Screening of films that contain tin for a target ionisation energy

Which of 13 films that contain tin has an ionisation energy of 8.561 eV within 0.100 eV? Candidates are calculated one after the other with HSE06@PBE in GPAW. The input structures were relaxed with PBE prior to this work. Values of band gap for each candidate, from earlier calculations, are listed below.

```json
[
  {"candidate": "Si2Sn(010)", "crystal structure": "Imm2", "film": "12.4 Å, H-capped", "band gap (eV)": 1.17},
  {"candidate": "SnC(110)", "crystal structure": "zinc blende", "film": "3.6 Å, H-capped", "band gap (eV)": 3.77},
  {"candidate": "Si2SnO6(001)", "crystal structure": "C2/c", "film": "10.2 Å", "band gap (eV)": 3.04},
  {"candidate": "SnCO4(100)", "crystal structure": "I-4", "film": "4.8 Å", "band gap (eV)": 3.70},
  {"candidate": "Ge4SnTe4S(010)", "crystal structure": "Cm", "film": "6.3 Å", "band gap (eV)": 1.03},
  {"candidate": "SiSn(110)", "crystal structure": "zinc blende", "film": "4.3 Å, H-capped", "band gap (eV)": 2.57},
  {"candidate": "CsKSnCl6(110)", "crystal structure": "F-43m", "film": "3.7 Å", "band gap (eV)": 4.31},
  {"candidate": "GeSnN2(010)", "crystal structure": "Ima2", "film": "7.8 Å", "band gap (eV)": 1.91},
  {"candidate": "ZnSnO3(100)", "crystal structure": "C2/m", "film": "18.9 Å", "band gap (eV)": 2.29},
  {"candidate": "Ge2Sn2Te3Se(010)", "crystal structure": "Cm", "film": "6.5 Å", "band gap (eV)": 1.01},
  {"candidate": "SrSnO3(001)", "crystal structure": "Pnma", "film": "8.7 Å", "band gap (eV)": 2.60},
  {"candidate": "SnO2(001)", "crystal structure": "Pbcn", "film": "7.9 Å", "band gap (eV)": 1.93},
  {"candidate": "SnS2(110)", "crystal structure": "I-42d", "film": "10.9 Å", "band gap (eV)": 2.55}
]
```

Earlier results for films that contain tin show that those with a larger band gap mostly have a higher ionisation energy. This guides the choice of candidates.

1. First run: Ge4SnTe4S(010), with an ionisation energy of 5.130 eV.
2. Too low. Moving to a larger band gap, the next run is Si2SnO6(001) (band gap 3.04 eV), with a result of 8.659 eV.

This crystal is the one sought, and the search ends.